For Zn5TeS4 (I-4m2), we searched for the share of Zn replaced by Cd at which the formation energy equals -0.543 eV/atom to within 0.002 eV/atom, using AM05 as implemented in SIESTA. Only the settings 0, 40, 60, 80 and 100 % are accessible in these calculations.

A first run at 80 % gives -0.538 eV/atom.
The value is above the target. Since one run alone cannot tell us which way to go, we tried 60 % next and obtained -0.544 eV/atom.
This value is close enough to the target of -0.543 eV/atom, and no further runs are needed.
If one interpolates between the runs, -0.543 eV/atom is reached exactly at roughly 63.3 %.